# Finding the pressure that gives ZrSiS4 (I4_1/amd) a chosen mean nearest-neighbour distance

This part searches for a value of the pressure that brings the mean nearest-neighbour distance of ZrSiS4 (I4_1/amd) to 2.205 Å. Results within 0.001 Å count as a match. The method is MS-B86bl, and the program is VASP. The calculations can only be done at 0, 1, 2 and 4 GPa.

I started at 0 GPa. This gives 2.214 Å. So far the result is too high. Since pressure usually brings the atoms closer together, the next setting should be 2 GPa. The run with 2 GPa gives 2.204 Å.

The result matches 2.205 Å within the tolerance. So the search stops after two runs. Interpolation between the runs suggests that 2.205 Å is reached exactly at about 1.80 GPa.